The question is which of 11 crystals that contain silicon has a bulk modulus of 211 GPa, within 6 GPa. The bulk modulus is calculated with PET-MAD-S 1.6 in UPET, one candidate at a time. The volume per atom of each candidate is known from earlier calculations and is listed in the following table.

| candidate | structure | volume per atom (Å³) |
|---|---|---|
| HfTaSiC | R3m | 14.562 |
| Ti3W2MoSi3 | I4mm | 14.979 |
| ZrHf2TiCu4Si8 | I4mm | 14.801 |
| HfVSi2 | P2_1/m | 14.970 |
| ZrTiSi2 | Pmn2_1 | 16.267 |
| Zr5SiN8 | R-3m | 12.692 |
| WMoSi4 | Cmmm | 13.295 |
| Mg2Si | antifluorite | 21.137 |
| W2MoSiC2 | Amm2 | 12.100 |
| Zr4Ti2NbMoSi8 | Cm | 16.104 |
| Si3Sn | Fmm2 | 24.764 |

Earlier results for crystals that contain silicon show that those with a larger volume per atom mostly have a lower bulk modulus, and this trend guided the choice. The search begins with ZrTiSi2, which gives 132 GPa. Since the value falls short of the target, the next candidate is W2MoSiC2, whose volume per atom is smaller at 12.100 Å³. Its result is 267 GPa. A straight line through the last two results puts the target at a volume per atom of about 13.829 Å³. Of the remaining candidates, WMoSi4 comes closest with 13.295 Å³, and it gives 197 GPa. According to a linear estimate, the target corresponds to a volume per atom of about 13.056 Å³. The candidate closest to this among those left is Zr5SiN8 (12.692 Å³), with a result of 208 GPa. This crystal is therefore the one that was sought, and the search ended there.